The task is to find the biaxial strain in the (001) plane at which the mean nearest-neighbour distance of AlInBi2 (P-4m2) reaches 2.8660 Å, to within 0.0010 Å. Calculations with PBE in VASP 6.6.1 are used to answer it. Only the settings 0, +0.8, +1.6 and +2.4 % are available for calculation.

The initial run was made at 0 % and gave 2.8428 Å. The result stands too low, and stretching a crystal usually moves its atoms apart. On that basis +0.8 % is chosen next and gives 2.8505 Å.

A straight line through the last two runs reaches the target at about +2.41 %. The nearest available setting is +2.4 %, which gives 2.8661 Å. This is within tolerance of the target, so the search ends after three runs.